The aim is to find the biaxial strain in the (001) plane at which the volume per atom of Ti2N (rutile) reaches 12.043 Å³, within 0.030 Å³. Calculations with PBEsol in VASP are used to answer this. Only the settings 0, +1.2, +2.4 and +3.6 % were available for the runs.

The first run, at +2.4 %, gives 12.496 Å³.
At this point the result is too high. It is known that stretching a crystal usually gives it more volume. This points the search toward 0 %, where the value is 12.043 Å³.
The result lies within the tolerance, and the search is complete after two runs.